Exercise: adjusting the biaxial strain in the (001) plane to set the mean nearest-neighbour distance of Zr2Si (I4/mcm)

At what biaxial strain in the (001) plane does the mean nearest-neighbour distance of Zr2Si (I4/mcm) reach 2.7780 Å, to within 0.0020 Å? We answer this with calculations using PBEsol in VASP. The set of available settings is limited to 0, +1.5, +3 and +4.5 %.

Starting at 0 %, we obtain 2.7445 Å. At this stage the value is too low. We know that stretching a crystal usually moves its atoms apart, so we move to +1.5 % and obtain 2.7540 Å.

From a straight line through the two most recent points, the target lies near +5.3 %. At +4.5 %, the nearest available setting, the result is 2.7777 Å. The target of 2.7780 Å is met within the tolerance, and the search ends here.